## A crystal with a target volume per atom among crystals of space group Ama2

Here the goal is a volume per atom of 13.7 Å³, to within 0.2 Å³, among 9 crystals of space group Ama2. I did the calculations one by one with PBE+U in VASP 6.6.1. Here are the candidates with their known mean atomic mass:

| candidate | mean atomic mass (u) |
|---|---|
| V3CrO4F4 | 29 |
| CaVGe2O7 | 32 |
| Fe2SnBi3O8 | 70 |
| Na2Mn2Si2O7 | 25 |
| VGe2PbO7 | 47 |
| MnAg4O3 | 67 |
| V3MnO4F4 | 29 |
| Na2Ni2Ge2O7 | 32 |
| RbV4O9 | 31 |

Among crystals of space group Ama2, a higher mean atomic mass has mostly gone with a larger volume per atom in earlier results. I relied on that when picking candidates.

1. I started with RbV4O9, which gives 17.1 Å³.
2. With the value too high, the next candidate is Na2Mn2Si2O7, with a lower mean atomic mass (25 u). It yields 13.6 Å³.

That matches 13.7 Å³, so this is the crystal I was after, found in two runs.